Task for Zn2Hg2SeS3 (P3m1): tune the biaxial strain in the (11-20) plane until the volume per atom hits 24.650 Å³, within 0.050 Å³. All runs use PET-OMat-S in UPET 0.3.1. The setup allows runs at -1.2, 0, +1.2 and +2.4 % and at no other settings.

The run at 0 % gives 24.309 Å³. The current value is too low. Because stretching a crystal usually gives it more volume, the search continues with +2.4 % and gets 24.940 Å³.

Drawing a straight line through the last two points puts the target near +1.3 %. At +1.2 %, the nearest option, we obtain 24.618 Å³. The value is close enough to 24.650 Å³, so the search closes after three runs.